Finding the strain along the line at right angles to a shortest lattice vector under uniaxial stress at which W2TeSe3 (single layer) reaches a target minimum direct gap

Goal: find the strain along the line at right angles to a shortest lattice vector under uniaxial stress that gives W2TeSe3 (single layer) a minimum direct gap of 1.541 eV, to within 0.010 eV. Method: PBEsol in SIESTA. Only -3, -1.5, 0, +1.5 and +3 % can be used as settings.

We start at 0 %. The result is 1.567 eV. This is too high. One run does not show which way to go. So a second run is made at -3 %. It gives 1.605 eV. From the last two runs, a linear estimate gives about +2.1 %. The closest setting we can use is +1.5 %. This gives 1.502 eV. No setting meets the target. 0 % and +1.5 % are neighbours, and 1.541 eV lies between their results. Neither result is within the tolerance. The closest is 0 %, with 1.567 eV. A straight line between the two results reaches 1.541 eV at about +0.6 %.